### Tuning the gap between filled and empty levels of Mg2PN3 (Cmc2_1) by share of Mg replaced by Sb

At which share of Mg replaced by Sb does the gap between filled and empty levels of Mg2PN3 (Cmc2_1) reach 2.908 eV, within 0.700 eV? Calculations with r2SCAN in the unnamed plane-wave code answer this. Runs are available only at 0, 6.25, 12.5 and 25 %.

A first calculation at 12.5 % yields 0.917 eV. Since the value is too low and its trend unknown, the next run goes to 0 % and gives 4.299 eV. A linear estimate from the last two results puts the target near 5.1 %. The closest setting is 6.25 %, which gives 0.938 eV. Settings 0 % and 6.25 % are next to each other and their results enclose the target of 2.908 eV. Neither is close enough. The closer of the two is 0 %, at 4.299 eV. On a straight line between them, the target lies near 2.6 %.